This search varies the share of Cd replaced by Zn for Cd2TeSe (P3m1) until its volume per atom comes within 0.30 Å³ of 26.57 Å³. Each run uses PET-MAD-S 1.6 in UPET 0.3.1. Runs are possible only at 0, 33.3, 50, 83.3 and 100 %.

We start at 50 % and get 28.64 Å³. That is too high. One run does not show which way to go, so a second run follows at 33.3 %. It gives 29.70 Å³.

A straight line through the last two results puts the target at roughly 83 %. At 83.3 %, the nearest setting available, the value is 26.58 Å³. The value falls within the tolerance. No further run is needed.

This table collects the runs described above and keeps their original order.

| share replaced (%) | volume per atom (Å³) |
|---|---|
| 50 | 28.64 |
| 33.3 | 29.70 |
| 83.3 | 26.58 |